Which share of Si replaced by Sn gives Si3Ge3N8 (P-6) a volume per atom of 13.818 Å³, within 0.200 Å³? Calculations with MACE-MPA-0, carried out in MACE 0.3.16, settle this. Calculations are available only at 0, 33.3, 66.7 and 100 %.

The first setting tried is 33.3 %. It gives 12.678 Å³. This value is too low. One run does not show which way to move, so a second run is made at 100 %. It gives 14.698 Å³.

Drawing a straight line through the two latest points places the target near 71 %. The run is made at 66.7 %, the nearest available setting, and gives 13.679 Å³. This meets the target of 13.818 Å³ within the tolerance. Three runs were needed in total.